We're looking among 15 crystals that contain beryllium for one with a band gap of 10.44 eV, give or take 0.20 eV. Each candidate is calculated with HSE06@PBE in GPAW, one after the other. Before these calculations, the crystal structures had already been relaxed with PBEsol.

We start with the mean atomic mass, which is known for all of them.

| candidate | mean atomic mass (u) |
|---|---|
| Zn3BeS4 (P3m1) | 42 |
| Be3Te2S (Cc) | 52 |
| Be4SeS3 (P-43m) | 26 |
| CaBe2N2 (P-3m1) | 17 |
| ZnBe3SeO3 (Pm) | 27 |
| Zn3BeO4 (P3m1) | 34 |
| BeF2 (P6_222) | 16 |
| BeTe (wurtzite) | 68 |
| K4BeSb2 (R-3m) | 58 |
| BeCd3Te4 (P-43m) | 107 |
| SrBe2N2 (I4/mcm) | 27 |
| LiBeSb (P6_3mc) | 46 |
| Na2BeSiO4 (Pc) | 18 |
| Zn2BeHgTe4 (I-42m) | 106 |
| Be2CdN2 (P-3m1) | 32 |

The choice is guided by earlier results for crystals that contain beryllium, in which a higher mean atomic mass mostly came with a smaller band gap.

First we calculate CaBe2N2. The result is 3.33 eV.

The value is below the target, so we move to BeF2, with its lower mean atomic mass of 16 u. It gives 10.36 eV.

This is close enough to the target of 10.44 eV, so the search can stop with this crystal.